**The biaxial strain in the (0001) plane at which Hg2Sb2Te5 (P-3m1) reaches a target volume per atom**

The question here is which biaxial strain in the (0001) plane sets the volume per atom of Hg2Sb2Te5 (P-3m1) to 29.78 Å³, within 0.04 Å³, and we answer it with PBE+D3(BJ) calculations in VASP. The available settings are -2, -1, 0, +1 and +2 %, and no others.

A first calculation at 0 % gives 29.59 Å³.

The value so far is too low. Since stretching a crystal usually gives it more volume, the next run moves to +2 %, which gives 29.97 Å³.

The last two runs, joined by a straight line, point to about +1.0 %. At +1 %, the nearest available setting, the result is 29.78 Å³.

With this value inside the tolerance, no further run is needed.